Searching crystals of space group P4/nmm for a target density of states near the Fermi level

Which of these 10 crystals of space group P4/nmm has a density of states near the Fermi level of 0.330 states/eV per atom, within 0.020 states/eV per atom? We calculate the density of states near the Fermi level one candidate at a time with LDA in SIESTA.

For each candidate, the volume per atom is known from calculations done before. The values are:

| candidate | volume per atom (Å³) |
|---|---|
| CuW | 13.5 |
| IrRu | 13.5 |
| HfAg | 18.1 |
| TiCu | 13.3 |
| TaPd | 15.7 |
| TaNbN | 12.7 |
| TiAu | 15.9 |
| Sb2POF | 16.8 |
| Sb2PBrO | 21.4 |
| HfNbN | 13.5 |

In earlier results for crystals of space group P4/nmm, those with a larger volume per atom have tended to show a lower density of states near the Fermi level, and we use that to choose the next candidate.

The first candidate is TaPd, and it gives 0.568 states/eV per atom. Too high. Going to a larger volume per atom, we tried Sb2PBrO (21.4 Å³) and got 0.177 states/eV per atom. A straight line through the last two results puts the target at a volume per atom of about 19.2 Å³. Of the candidates left, HfAg comes closest, with 18.1 Å³, and it gives 0.495 states/eV per atom. We are stopping the search at this point. Based on what we have computed and on the rule we followed, the wanted volume per atom lies somewhere between 18.1 Å³ and 21.4 Å³. None of the candidates still untried sits in that interval. For the record, Sb2PBrO's value of 0.177 states/eV per atom was the closest we got.